## Tuning the in-plane stress of TaNbIn2O8 (P2) through the biaxial strain in the (010) plane

The aim is to find the biaxial strain in the (010) plane at which the in-plane stress of TaNbIn2O8 (P2) reaches 2.9 GPa, within 0.7 GPa. Calculations with PBEsol in VASP 6.6.1 are used to answer this. Runs can be performed at -2.4, -1.2, +1.2 and +2.4 %, and at no settings in between.

The search begins at +2.4 %, with a result of 6.5 GPa. At this point the result is too high. It is known that more stretching needs more tensile stress. This points the search toward -1.2 %, where the value is -3.4 GPa. According to a straight line through the previous two runs, the target lies at about +1.1 %. At +1.2 %, the setting closest to this, the calculation gives 3.3 GPa. That value is close enough to the target of 2.9 GPa, and no further runs are needed.